### Mean nearest-neighbour distance of NbN (WC type) as a function of biaxial strain in the (0001) plane

This part of the data set records a search for the biaxial strain in the (0001) plane that brings the mean nearest-neighbour distance of NbN (WC type) to 2.2233 Å, to within 0.0008 Å, using calculations with MACE-MPA-0 in MACE 0.3.16. Calculations in this data set can be run only at -2.4, -1.6, -0.8 and 0 %, and no intermediate settings are available.

Starting at 0 %, the value obtained is 2.2341 Å.

The result up to here was too high. Given that stretching a crystal usually moves its atoms apart, the appropriate next setting was -1.6 %, and it gave 2.2230 Å.

This meets the target of 2.2233 Å within the tolerance, and the search stopped after two runs in total.